In this exercise we ask at which pressure the c-axis Drude plasma energy of MoB2 (P6/mmm) reaches 9.497 eV, within 0.020 eV. We answer the question with PBEsol calculations in VASP. Keep in mind that runs are available only at 0, 4, 8, 12 and 16 GPa, so the answer has to be one of these values.

Our first run is at 0 GPa, and it comes out at 9.018 eV. Run one took an extreme setting and fell short. Settings on one side are all that is left. Trying 4 GPa gives 9.146 eV. A linear estimate from the last two runs puts the target at roughly 15.0 GPa. The nearest setting available is 16 GPa, which gives 9.487 eV. This meets the target of 9.497 eV within the tolerance, and the search is complete.